### Searching over biaxial strain in the (11-20) plane for a target volume per atom in Al2Ga3InAs6 (P3m1)

Here we search for one setting. What biaxial strain in the (11-20) plane brings the volume per atom of Al2Ga3InAs6 (P3m1) to 24.02 Å³? We accept any result within 0.03 Å³. The runs use VASP with r2SCAN. Runs are possible at -1, -0.5, 0, +0.5 and +1 %, and at no other setting.

We start at 0 %. The result is 23.70 Å³. We are too low at the moment. Recall that stretching a crystal usually gives it more volume. This points us to +0.5 %, which gives 23.87 Å³. From a straight line through the last two results, we expect the target near +0.94 %. The nearest setting on offer is +1 %. There we get 24.04 Å³. That is within the tolerance, so the search ends.